One of 14 crystals that contain hafnium with a minimum direct gap of 2.48 eV, within a tolerance of 0.10 eV, is sought. The candidates are calculated in turn with LDA, using GPAW. For each candidate, the formation energy has already been calculated. The values are given below.

| candidate | structure | formation energy (eV/atom) |
|---|---|---|
| HfSnO3 | R3m | −2.82 |
| Ba2HfTiO6 | Amm2 | −3.59 |
| HfAlAu | half-Heusler | −0.59 |
| HfSnO3 | cubic perovskite | −2.68 |
| Hf3TiO8 | P-43m | −3.76 |
| HfPbBi2O6 | R3 | −2.07 |
| ZrHfPb2O6 | P4mm | −2.81 |
| ZrHfO4 | I-4m2 | −3.82 |
| HfSiC2 | Pm | −0.15 |
| Sr2ZrHfO6 | I4/m | −3.70 |
| Sr3HfTi2O9 | P-3m1 | −3.58 |
| Hf2GeN4 | R3m | −1.27 |
| ZrHfGe2O6 | P4/mmm | −2.38 |
| HfTiO4 | Pc | −3.64 |

The choice is guided by a trend seen in earlier results for crystals that contain hafnium: among them, a higher formation energy mostly goes with a smaller minimum direct gap.

For the first candidate, ZrHfGe2O6, the calculation gives 1.48 eV. The value is too low. The next candidate is therefore Ba2HfTiO6, whose formation energy is lower, at −3.59 eV/atom, and for which 2.94 eV is obtained. From a straight line through the two most recent results, a formation energy of about −3.21 eV/atom is expected to meet the target. The next candidate is Sr3HfTi2O9, whose formation energy of −3.58 eV/atom comes closest, and the result is 2.50 eV. This crystal is therefore the one that was sought, and the search ends.